Among 14 films that contain silicon, which one has a work function of 4.2 eV to within 0.1 eV? I find out by calculating candidates one by one with PBEsol, in Quantum ESPRESSO 7.5. The mean nearest-neighbour distance of each candidate is known from earlier calculations and is listed below.

```
candidate          crystal structure                     film  mean nearest-neighbour distance (Å)
LaMnSi2(001)                    Cmcm                    4.0 Å                                2.542
WMoSi4(100)                     C2/m                    7.8 Å                                2.532
PtRh2Si2(0001)                     –  10 Å, Pt at the surface                                2.380
Ti2Si3Ge(100)                     C2                    6.3 Å                                2.537
SrScSi2Sn2(010)                 Amm2                    4.2 Å                                2.815
Si2GeC(100)                    P-4m2                    8.7 Å                                2.046
CoNiSi2Ge2(11-20)                R3m                    5.8 Å                                2.336
ZrSi(010)                       Cmcm                   14.8 Å                                2.623
TiCoSi4(010)                    Amm2                    6.9 Å                                2.350
HfSi2(001)                      Cmcm                    9.1 Å                                2.521
Co2NiSi6(100)                 I4/mmm                    3.8 Å                                2.276
CoNiSiGe(010)                 Pmn2_1                   15.8 Å                                2.288
La2CuAgSi2(11-20)              P-6m2                    8.5 Å                                2.595
NiPtSiGe(010)                 Pmc2_1                   17.7 Å                                2.338
```

The choice is guided by a trend seen earlier for films that contain silicon. Where the mean nearest-neighbour distance is larger, the work function is mostly smaller.

The first candidate is HfSi2(001), and its work function comes out as 4.4 eV. Too high. I therefore pick La2CuAgSi2(11-20), whose mean nearest-neighbour distance is larger at 2.595 Å, and obtain 3.4 eV. On a straight line through the last two results the target lies at a mean nearest-neighbour distance of about 2.536 Å, so I go to Ti2Si3Ge(100), which comes nearest among the rest at 2.537 Å. It yields 4.3 eV. This is the crystal I was looking for.